## A search of point defects in crystals that contain iron for a specified defect formation energy

From 13 point defects in crystals that contain iron, a crystal is to be identified whose defect formation energy is 1.409 eV, within 0.100 eV. The defect formation energy is obtained one candidate at a time from PBE calculations in the unnamed plane-wave code.

The values of outward shift of the neighbours from earlier calculations are collected in the following table.

```
candidate,crystal structure,defect,mean outward shift of neighbours (Å)
FeCu2GeS4,I-42m,"Fe-on-Ge antisite, cell of 32 atoms",-0.03
Fe4Co,I4/m,"Fe-on-Co antisite, cell of 25 atoms",0.01
Hf2FeCuO6,R3,"Hf-on-Cu antisite, cell of 40 atoms",-0.16
Fe8CN,Fm-3m,"C-on-N antisite, cell of 40 atoms",0.00
FeNiB2,Pmn2_1,"Fe vacancy, cell of 31 atoms",-0.03
MnFePd6,Fm-3m,"Fe vacancy, cell of 31 atoms",0.01
LaFe4Sb12,Im-3,"Fe vacancy, cell of 33 atoms",0.00
ZnFeNiO4,Imma,"Fe vacancy, cell of 27 atoms",0.21
MnIn2FeO6,P-6m2,"O vacancy (next to 3 Fe), cell of 29 atoms",0.20
FeSb3,Im-3,"Sb vacancy, cell of 31 atoms",0.10
AlFe2Co,P4/mmm,"Fe vacancy, cell of 31 atoms",-0.03
LaFe4P12,Im-3,"P vacancy, cell of 33 atoms",0.14
FeCoSi4,R-3m,"Fe vacancy, cell of 23 atoms",0.02
```

Earlier results for point defects in crystals that contain iron show that those with a larger outward shift of the neighbours mostly have a higher defect formation energy. This guides the choice of candidates. The search begins with the Sb vacancy in FeSb3. Its defect formation energy is calculated to be 2.050 eV. The value is too high. Taking the Fe vacancy in FeCoSi4 next, whose outward shift of the neighbours is 0.02 Å and thus smaller, gives 1.462 eV. This crystal therefore satisfies the condition, and the search ends after two runs.